Finding a crystal with a chosen volume per atom among crystals that contain cobalt

Which of 14 crystals that contain cobalt has a volume per atom of 16.201 Å³, to within 0.300 Å³? We calculate the volume per atom for one candidate at a time, using PBEsol in GPAW 26.7.0.

We begin with the mean atomic mass, already known for each candidate and collected in the table.

| candidate | structure | mean atomic mass (u) |
|---|---|---|
| CoBi | NiAs type | 134.0 |
| Al2Co | CdI2 type | 37.6 |
| Fe3Co2Ni3 | P-4m2 | 57.7 |
| LaCoPb2 | Cmcm | 153.1 |
| MnCo2Ni4Pt | I4/mmm | 75.3 |
| TiAlCoIr | Pmmm | 81.5 |
| CoNiRu2 | P-6m2 | 79.9 |
| CoPdSiGe | Pm | 66.5 |
| SrYCo4C4 | F222 | 46.0 |
| CoRu2 | P-62m | 87.0 |
| Co2Pt2Si3Ge | Pm | 83.1 |
| CoNi2 | CdI2 type | 58.8 |
| Ta2CoCuSn2 | P3m1 | 120.3 |
| Co3Mo | P-6m2 | 68.2 |

Among crystals that contain cobalt, earlier results show that a higher mean atomic mass mostly goes with a larger volume per atom. This trend helps us decide which candidate to try next.

The first candidate is CoBi, and its volume per atom comes out as 18.016 Å³. This is too high, so we turn to a crystal with a lower mean atomic mass: Ta2CoCuSn2, whose mean atomic mass is 120.3 u. It gives 16.321 Å³. This is the crystal we were looking for, and it took two runs to find it.